## Adjusting biaxial strain in the (001) plane to reach a target density for TaNb3O8 (Cmmm)

We sought the biaxial strain in the (001) plane at which the density of TaNb3O8 (Cmmm) reaches 6.81 g/cm³, within 0.01 g/cm³, using PBE calculations in SIESTA 5.4.2. Runs are available at -1, 0, +1 and +2 % and at no other settings.

At 0 %, the calculated value is 6.77 g/cm³.

Because stretching a crystal usually lowers its density, a result that is too low points towards -1 %. The calculation at that setting gives 6.82 g/cm³.

This meets the target within the tolerance, and the search is therefore complete.